Among 12 crystals of space group Pm, the workflow searches for one with a density of 5.59 g/cm³ within 0.30 g/cm³. The density is obtained from PBEsol calculations in VASP, one candidate at a time.

The following table gives the mean atomic mass of every candidate, which is known in advance.

| candidate | mean atomic mass (u) |
|---|---|
| AlIn3As4 | 83.89 |
| HfSi3Ge2C2 | 54.00 |
| Al2InBN4 | 29.45 |
| K8SiSn3O12 | 37.04 |
| Pt4RuMoSi6 | 95.49 |
| MnFe5Co2NiPt | 70.58 |
| Fe3NiCuPt | 80.81 |
| Zr4Nb2C3N3 | 52.40 |
| Pt8Si7Ge | 114.37 |
| Al2GaInAsP3 | 50.79 |
| Zn3In2Si3N8 | 38.88 |
| NiPd3Pt2SiGe2 | 104.61 |

Among crystals of space group Pm, a higher mean atomic mass has mostly gone with a higher density in earlier results. This trend guides the choice of candidates.

1. The first calculation is for Pt4RuMoSi6. Its density comes out as 11.02 g/cm³.
2. Since the value is too high, a candidate with a lower mean atomic mass is chosen next. This is Al2GaInAsP3, whose mean atomic mass is 50.79 u, and its result is 3.81 g/cm³.
3. By a straight line through the two latest results, the target lies near a mean atomic mass of 61.83 u. So next is HfSi3Ge2C2, at 54.00 u: 5.64 g/cm³.

The search is complete after three runs, because this crystal matches the target within the tolerance.